In this example we search 12 crystals of space group R3m that contain phosphorus for one with a basal-plane lattice thermal conductivity at 300 K of 8.8 W/(m K), within 0.6 W/(m K). Each candidate's basal-plane lattice thermal conductivity at 300 K is calculated in turn with PBEsol in the unnamed code.

From earlier calculations we already know the Debye temperature of each candidate:

```
candidate    elastic Debye temperature (K)
Ga5SbAs3P                           317.81
Ga5Sb3P2                            300.55
In4SbAs2P                           229.35
GaIn6P7                             306.19
In5SbAs3P                           229.64
In5Sb3P2                            216.27
Ga3In2As2P3                         324.39
Ga7Sb2As2P3                         332.06
In7As6P                             243.17
In7Sb2As4P                          221.25
Ga4SbAs2P                           315.26
Al5Sb3P2                            340.68
```

A helpful pattern from earlier results on crystals of space group R3m that contain phosphorus is that a higher Debye temperature usually comes with a higher basal-plane lattice thermal conductivity at 300 K. We follow it when choosing.

The first candidate is Ga7Sb2As2P3. Its basal-plane lattice thermal conductivity at 300 K comes out as 17.4 W/(m K).

We are above the target, so we go to Ga5Sb3P2, whose Debye temperature is lower at 300.55 K. This gives 16.8 W/(m K).

Too high. Following the rule of thumb, we move to a lower Debye temperature and try In7As6P (243.17 K), which gives 18.9 W/(m K).

This time the rule of thumb fails: In7As6P is further from the target than before. So Debye temperature is not all that counts, and we keep going. Since the value is too high, we look for a lower Debye temperature. In5Sb3P2 has 216.27 K, and its result is 8.7 W/(m K).

This is within the tolerance, so this crystal is the one we were looking for.